**Search for the strain along [11-20] under uniaxial stress that gives In3Ni2 (P-3m1) a target uniaxial stress**

At which strain along [11-20] under uniaxial stress does In3Ni2 (P-3m1) have a uniaxial stress of -1.8 GPa? A deviation of up to 0.2 GPa is accepted. The search uses MACE-MPA-0 calculations run in MACE. The set of accessible settings is limited to -1.6, -0.8, +0.8 and +1.6 %.

The search starts at -0.8 %. The result is -0.9 GPa. The last result was too high. It follows from physics that more stretching needs more tensile stress. The search accordingly proceeds to -1.6 %. The run gives -1.7 GPa. This matches the target of -1.8 GPa closely enough. The search ends.